### Tuning the change in volume per atom of AuC6 (P6/mmm) through the pressure

The goal is to find the pressure at which the change in volume per atom of AuC6 (P6/mmm) comes to −14.93 %, give or take 0.40 %. The tool for this is PBEsol, run in GPAW. The calculations could be run only at 3, 6, 9 and 12 GPa.

We start at 3 GPa. The result is −8.64 %. The first result, from an end of the range, was too high. All remaining settings lie on one side of it. The next choice is 9 GPa. That run returns −14.77 %. The value falls within the tolerance. With two runs, the search is complete.